### Target effective electron mass: a search among crystals of four elements

We are looking among 13 crystals of four elements for one with an effective electron mass of 1.058 mₑ, give or take 0.040 mₑ. Candidates are calculated one by one with r2SCAN in VASP 6.6.1. From earlier calculations, the candidates have the following values of minimum direct gap:

<table>
<tr><th>candidate</th><th>minimum direct gap (eV)</th></tr>
<tr><td>YSc2GaN4 (Cmmm)</td><td>0.903</td></tr>
<tr><td>SrHf2SnO6 (P4/mmm)</td><td>3.475</td></tr>
<tr><td>HfSi3Ge2N8 (Pm)</td><td>3.102</td></tr>
<tr><td>K2TaNbO6 (R3m)</td><td>2.567</td></tr>
<tr><td>ZnSiPbSe4 (I-4)</td><td>1.686</td></tr>
<tr><td>Cs2RbAsBr6 (Fm-3m)</td><td>3.178</td></tr>
<tr><td>Hf2NbAlO8 (I-4)</td><td>3.681</td></tr>
<tr><td>MgZn2Te2Se (Cm)</td><td>1.467</td></tr>
<tr><td>Zr2HfTiO8 (Cm)</td><td>3.507</td></tr>
<tr><td>Y2ZnP2Br2 (R3m)</td><td>0.549</td></tr>
<tr><td>KHf2BiO6 (Amm2)</td><td>4.427</td></tr>
<tr><td>ZnPb3Se2S2 (P3m1)</td><td>1.868</td></tr>
<tr><td>Rb2LiLuCl6 (R-3m)</td><td>5.858</td></tr>
</table>

Within crystals of four elements, the effective electron mass is mostly larger when the minimum direct gap is larger, based on earlier results. We lean on that here.

Starting with Y2ZnP2Br2, we get an effective electron mass of 0.255 mₑ.

Too low. Next is Zr2HfTiO8, whose minimum direct gap is larger at 3.507 eV, and it gives 1.063 mₑ.

So this is the one, and the search ends here.